## Search among crystals of space group Pmc2_1 that contain silicon for a specified Young's modulus

For 11 crystals of space group Pmc2_1 that contain silicon, the Young's modulus is computed one by one with MACE-MPA-0 using MACE, until a value of 173.6 GPa within 2.0 GPa is found.

Values of the formation energy are available for all candidates from earlier calculations. They are set out in the following table.

| candidate | formation energy (eV/atom) |
|---|---|
| TiPdSi2 | -0.4858 |
| VPt2Si3 | -0.5838 |
| CoCuSi2 | -0.2432 |
| MnFeW2Si4 | -0.0950 |
| NiIrSiGe | -0.4175 |
| ScNbSi2 | -0.6956 |
| NiIrSi2 | -0.5938 |
| Ti2NiPdSi2 | -0.8321 |
| NbWSi2 | -0.2393 |
| Ni2SiGe | -0.3950 |
| PdPtSi2 | -0.6171 |

For crystals of space group Pmc2_1 that contain silicon, a lower Young's modulus has mostly been found together with a higher formation energy in earlier results, and candidates are chosen on this basis.

1. Starting with CoCuSi2, the result is 150.3 GPa.
2. The value falls short of the target. Next, Ni2SiGe is chosen for its lower formation energy (-0.3950 eV/atom), and 174.5 GPa is obtained.

The crystal sought is Ni2SiGe, with a value of 174.5 GPa.